**Adjusting biaxial strain in the (001) plane to reach a target volume per atom in MgZn2O3 (I-4m2)**

Target for this search: a volume per atom of 12.25 Å³ for MgZn2O3 (I-4m2), within 0.01 Å³, set by choosing the biaxial strain in the (001) plane. The runs are done with SevenNet-l3i5 in SevenNet. The available settings are -2.4, -1.2, 0, +1.2 and +2.4 %, and runs at settings in between are not possible.

Starting at -2.4 %, the calculation gives 12.16 Å³.

Our value at this stage is too low, and stretching a crystal usually gives it more volume. The next setting is therefore -1.2 %, with a result of 12.26 Å³. The search is complete after two runs, since the value meets the tolerance.